Screening crystals of space group Imm2 by electronic permittivity

Among 9 crystals of space group Imm2, we look for an electronic permittivity of 10.329 with a tolerance of 0.100. The electronic permittivity of each candidate is calculated with PBEsol in VASP, one at a time. Each candidate's minimum direct gap is known from earlier calculations. The values are:

| candidate | minimum direct gap (eV) |
|---|---|
| BaSi6N8 | 3.6 |
| Ga2Se2S | 1.3 |
| Al4GaAs5 | 1.4 |
| ScAl2InO6 | 2.4 |
| BeCd2SeS2 | 1.5 |
| CaSi6N8 | 3.5 |
| SrSi6N8 | 3.5 |
| As3N5 | 1.5 |
| Mg4CdSe4S | 2.0 |

The choice is guided by earlier results for crystals of space group Imm2. In these, the crystals with a larger minimum direct gap mostly have a lower electronic permittivity.

The first calculation is for ScAl2InO6 and gives 4.483. Too low. Following the rule of thumb, we pick Al4GaAs5, with a smaller minimum direct gap of 1.4 eV. The result is 10.274. No further crystals need to be checked, because this result is within the tolerance. This crystal is the one that was looked for.